Screening of films that contain selenium for electron affinity

This memo describes a search among 13 films that contain selenium for one with an electron affinity of 4.00 eV, within 0.08 eV. Candidates are calculated one by one with r2SCAN in VASP. The candidates and their band gap, as obtained in earlier calculations, are listed in the table below.

```
candidate	crystal structure	film	band gap (eV)
MgPbTeSe(11-20)	R3m	6.4 Å	1.00
CdSe(110)	zinc blende	6.6 Å	1.87
ZnSe(10-10)	P6_3mc	10.4 Å	1.93
Mg3Se2S(10-10)	P-3m1	9.8 Å	1.08
LaCuSeO(100)	P4/nmm	4.0 Å	1.41
Na2SeO4(010)	Fddd	10.4 Å	4.10
GeSnTeSe(11-20)	R3m	10.5 Å	0.68
ZnHgTeSe(11-20)	P3m1	12.9 Å	0.98
HgSe(11-20)	wurtzite	4.4 Å	1.67
NaInSe2(11-20)	R-3m	4.0 Å	2.69
ZnIn2Se4(101)	I-42m	10.2 Å	1.44
Zn2CdSeS2(11-20)	P3m1	5.9 Å	2.45
Na2Se(110)	antifluorite	14.5 Å	2.55
```

Earlier results for films that contain selenium show that those with a larger band gap mostly have a smaller electron affinity. This guides the choice of the next candidate.

The first candidate is Zn2CdSeS2(11-20), whose electron affinity comes out as 3.67 eV.

With the result too low, a candidate with a smaller band gap is selected, namely ZnSe(10-10) at 1.93 eV. It yields 3.89 eV.

The linear estimate based on the last two results corresponds to a band gap of approximately 1.67 eV. The next candidate is therefore HgSe(11-20), with 1.67 eV, which gives 4.01 eV.

After three runs, HgSe(11-20) is found to meet the target, with 4.01 eV.